Target: an effective hole mass of 0.38 mₑ, within 0.06 mₑ, among 11 crystals that contain scandium. Each candidate is calculated in turn with LDA in CP2K. Structures were relaxed beforehand with PBEsol, not with the method used here. Values of band gap from earlier calculations are given for each candidate in the table below.

| candidate | structure | band gap (eV) |
|---|---|---|
| Sc2Al3In2N7 | R3m | 0.818 |
| Sc2GaInB2N6 | C2 | 1.584 |
| LaScAl4Bi2O12 | P-42m | 2.327 |
| ScGaInN3 | P3m1 | 1.418 |
| Sc3InN4 | I4/mmm | 0.469 |
| Sc2AlN3 | Cmc2_1 | 0.685 |
| ScInN2 | R3m | 1.325 |
| ScAl2BiO6 | I-42m | 2.340 |
| Sc3Al2N5 | Immm | 0.390 |
| YSc3B2N6 | Cm | 1.990 |
| YSc2In3N6 | C2 | 1.598 |

The choice was guided by earlier results for crystals that contain scandium: where the band gap is larger, the effective hole mass is mostly larger as well. First candidate: Sc2Al3In2N7. Result: 0.63 mₑ. Too high. Next comes Sc3InN4, whose band gap is smaller (0.469 eV). Result: 0.48 mₑ. To bring the result down, Sc3Al2N5 is calculated next, with a smaller band gap of 0.390 eV. It gives 0.40 mₑ. With this, a crystal matching the target of 0.38 mₑ is identified. The search ends here.